**Li6Br3N (Fm-3m): setting the volume per atom by pressure**

At which pressure does the volume per atom of Li6Br3N (Fm-3m) reach 15.621 Å³, within 0.300 Å³? Calculations with PBE in Quantum ESPRESSO answer this. Sampling is restricted to 0, 4, 8, 12 and 16 GPa, with nothing in between.

With 12 GPa as the starting point, the value is 14.014 Å³. The value so far is too low. Since pressure lowers the volume per atom, the next run moves to 4 GPa, which gives 16.196 Å³. The target lies between the results at 4 GPa and 12 GPa, so 8 GPa is next. It gives 14.922 Å³. Between 4 GPa and 8 GPa lies the target, 15.621 Å³, but neither of these neighbouring settings comes within the tolerance. 4 GPa gives the closest result, 16.196 Å³. Interpolating linearly between the two results gives an estimate of about 5.8 GPa.

Run log, in chronological order:

```
pressure (GPa)  volume per atom (Å³)
12                            14.014
4                             16.196
8                             14.922
```